### The defect formation energy of carbon interstitials and the search for a target value

This section asks which of 9 carbon interstitials reaches a defect formation energy of 1.07 eV, to within 0.10 eV. Candidates are calculated one by one with PET-OMat-S in UPET.

The table below lists the maximum shift of a host atom for each candidate. The values come from earlier calculations.

<table>
<tr><th>candidate</th><th>crystal structure</th><th>defect</th><th>max. shift of a host atom (Å)</th></tr>
<tr><td>NbAlMoC</td><td>P-6m2</td><td>C interstitial, cell of 33 atoms</td><td>0.197</td></tr>
<tr><td>ZnSe</td><td>wurtzite</td><td>C interstitial, cell of 37 atoms</td><td>0.959</td></tr>
<tr><td>Pd</td><td>hcp</td><td>C interstitial, cell of 37 atoms</td><td>0.048</td></tr>
<tr><td>SiC5</td><td>P3m1</td><td>C interstitial, +0.75% biaxial strain in the (0001) plane, cell of 55 atoms</td><td>0.496</td></tr>
<tr><td>Al6CoNi3Ru2</td><td>Cmmm</td><td>C interstitial, cell of 37 atoms</td><td>0.339</td></tr>
<tr><td>Mo2BC</td><td>R-3m</td><td>C interstitial, cell of 29 atoms</td><td>1.795</td></tr>
<tr><td>VWMoSi6</td><td>Fmm2</td><td>C interstitial, cell of 28 atoms</td><td>0.309</td></tr>
<tr><td>La2Al3Si</td><td>P-6m2</td><td>C interstitial, cell of 25 atoms</td><td>0.197</td></tr>
<tr><td>Ti2CO</td><td>R-3m</td><td>C interstitial, cell of 29 atoms</td><td>0.378</td></tr>
</table>

Earlier results for carbon interstitials point to a relation between maximum shift of a host atom and defect formation energy. A larger maximum shift of a host atom mostly comes with a higher defect formation energy. The search is guided by this relation.

The first calculation is for the C interstitial in Ti2CO. It yields a defect formation energy of 4.43 eV. The result is above the target. The next candidate, the C interstitial in Pd, has a smaller maximum shift of a host atom of 0.048 Å and gives 0.12 eV. Since the result is too low, the C interstitial in Al6CoNi3Ru2 is chosen next for its larger maximum shift of a host atom of 0.339 Å. It yields 2.55 eV. Since the result is too high, the C interstitial in NbAlMoC is chosen next for its smaller maximum shift of a host atom of 0.197 Å. It yields 1.04 eV. With 1.04 eV, the C interstitial in NbAlMoC lies within the tolerance. This took four runs.